Target: a Debye temperature of 394.94 K for InN (zinc blende), within 10.00 K, reached by adjusting the share of In replaced by Ga. Each run is a SevenNet-l3i5 calculation in SevenNet. The available settings are limited to 0, 25, 50, 75 and 100 %.

At 50 %, the first result is 445.19 K. Too high. Since one run does not show which way to go, 75 % is tried next and gives 500.85 K. The last two runs, joined by a straight line, point to about 27 %. At 25 %, the nearest available, 397.38 K is obtained. The target of 394.94 K is met within the tolerance. The search is complete after three runs.